### Data on Y2Ga3InN6 (P31m): volume per atom versus biaxial strain in the (0001) plane

The aim here is to find the biaxial strain in the (0001) plane at which the volume per atom of Y2Ga3InN6 (P31m) reaches 13.646 Å³ within 0.030 Å³, using PBEsol calculations in VASP 6.6.1. Runs are available at -3, -2, -1 and 0 % and at no other settings, which means the setting in question can only be one of these.

The first run, at -2 %, gives 13.825 Å³. It is known that stretching a crystal usually gives it more volume. With the current value too high, this pointed the search toward -3 %, and the run there gave 13.652 Å³. The result is within the tolerance of the target, which concludes the search.